Which of 12 crystals that contain germanium attains a longitudinal speed of sound of 4.79 km/s, within a tolerance of 0.09 km/s? Candidates are calculated in turn, at the PET-MAD-S 1.6 level in UPET.

Previous calculations provide the mean nearest-neighbour distance for all of the candidates. These values are given below.

| candidate | structure | mean nearest-neighbour distance (Å) |
|---|---|---|
| W5Si2Ge | Ima2 | 2.5189 |
| Ge2Sn3C | Cm | 2.3833 |
| LuPdGe | P6_3mc | 2.6647 |
| ZrGe | rock salt | 2.7322 |
| Si7Ge2Sn3C2 | Cm | 2.1771 |
| Si6GeSn3C2 | P3 | 2.0572 |
| SiGe | P3m1 | 2.3920 |
| WGeO4 | Cmmm | 1.9048 |
| Pd2GeSn | Pmn2_1 | 2.5824 |
| NbWSi2Ge2 | C2/m | 2.6638 |
| Pd6Si2Ge | P-6 | 2.4941 |
| GeSn | zinc blende | 2.6631 |

Among crystals that contain germanium, a larger mean nearest-neighbour distance has generally gone together with a lower longitudinal speed of sound in earlier results. The search makes use of this.

For SiGe, the first crystal calculated, the longitudinal speed of sound is 6.00 km/s. To lower the result, a candidate with a larger mean nearest-neighbour distance is needed, and LuPdGe (2.6647 Å) is calculated next, giving 3.96 km/s. Joining the last two results by a straight line suggests a mean nearest-neighbour distance near 2.5537 Å. Among those left, Pd2GeSn (2.5824 Å) is the nearest and gives 4.03 km/s. Being too low, the result points towards a smaller mean nearest-neighbour distance. The choice falls on Pd6Si2Ge (2.4941 Å), which gives 4.73 km/s. This crystal therefore meets the requirement, and the search is complete.